Task: among 13 crystals of space group P4/mmm, find one with an elastic constant C33 of 316 GPa ± 10 GPa. Each candidate is calculated separately with PBE in the unnamed plane-wave code. The mean nearest-neighbour distance of each candidate is known from earlier calculations:

```
candidate   mean nearest-neighbour distance (Å)
YCd4PO4                                  2.3438
Cs2ZrBr2F4                               2.6297
TiAlCo2                                  2.5275
TaCrC2                                   2.1684
GaFe2Co                                  2.5337
HfAl2PbO6                                2.0008
ZrTiPb2O6                                2.1620
BaAl4Si3                                 2.6875
LiGe2BiO6                                2.0352
MnCoNi6                                  2.4882
BaSrPb2O6                                2.3286
TaAlRu2                                  2.6714
Ni2AuSn                                  2.7073
```

Among crystals of space group P4/mmm, a larger mean nearest-neighbour distance has mostly gone with a lower elastic constant C33 in earlier results, and the search uses this.

Starting with GaFe2Co, the elastic constant C33 comes out at 249 GPa.

Below the target. Next is MnCoNi6, whose mean nearest-neighbour distance is smaller at 2.4882 Å, with a result of 271 GPa.

Linear estimate: mean nearest-neighbour distance ≈ 2.3951 Å. Closest remaining candidate: YCd4PO4, at 2.3438 Å. Result: 135 GPa.

Against the rule of thumb, the value for YCd4PO4 is further from the target. The mean nearest-neighbour distance is clearly not the whole story. Since that is too low, HfAl2PbO6, with a smaller mean nearest-neighbour distance of 2.0008 Å, is next. Result: 312 GPa.

That is the crystal sought. Search complete after four runs.